Mean nearest-neighbour distance of TiMoN2 (P-6m2) as a function of thickness of a film with (11-20) faces

We seek the thickness of a film with (11-20) faces that brings the mean nearest-neighbour distance of TiMoN2 (P-6m2) to 2.001 Å, within 0.004 Å, using PBEsol calculations in Quantum ESPRESSO. The admissible settings are 4.3, 5.7, 7.2 and 8.6 Å, and no others.

At 4.3 Å, the first run gives 1.963 Å. The starting setting was at one end of the range, and it fell short. Hence only settings on the opposite side are left, and 5.7 Å is tried next, giving 2.002 Å. The target is 2.001 Å, and this result is within the tolerance. Total: two runs.